Using PBEsol in VASP, we search for the pressure at which the density of BaSrRu2O6 (Imm2) comes to 7.39 g/cm³, allowing a deviation of 0.03 g/cm³. Our calculations admit no settings other than 0, 5, 10 and 20 GPa.

The search opens with a run at 0 GPa. It yields 7.02 g/cm³. So far the value is too low. Given that pressure raises the density, the search turns to 5 GPa, where the calculation yields 7.21 g/cm³. A straight line through the last two runs reaches the target at about 9.7 GPa. The nearest available setting is 10 GPa, and it gives 7.38 g/cm³. This meets the target 7.39 g/cm³ within the tolerance and ends the search after three runs.